To identify the strain along [0001] under uniaxial stress giving a density of 5.78 g/cm³ (tolerance 0.01 g/cm³) for B2SbAs (R3m), we performed PBEsol calculations in VASP 6.6.1 at several settings. Runs are available at -2, -1, 0, +1 and +2 % and at no other settings.

We began at 0 %, which yields 5.74 g/cm³. The value obtained so far is too low. Since stretching a crystal usually lowers its density, the next run was made at −1 %, which gives 5.78 g/cm³. With the target of 5.78 g/cm³ now matched within the tolerance, the search ends after two runs.